# Finding the share of Sn replaced by Mg that gives SnSe (rock salt) a target volume per atom

Using MACE-MPA-0 in MACE 0.3.16, we looked for the share of Sn replaced by Mg at which the volume per atom of SnSe (rock salt) equals 24.64 Å³ to within 0.30 Å³. The settings open to us are 0, 25, 50, 75 and 100 %, and no runs are possible in between.

A first run at 0 % comes out at 27.62 Å³. The first run used the setting at the very end of the range, and its result came out too high. That leaves only the settings on one side of it, so the next run used 50 %, which gave 24.70 Å³. That is close enough to the target of 24.64 Å³, and no further runs are needed.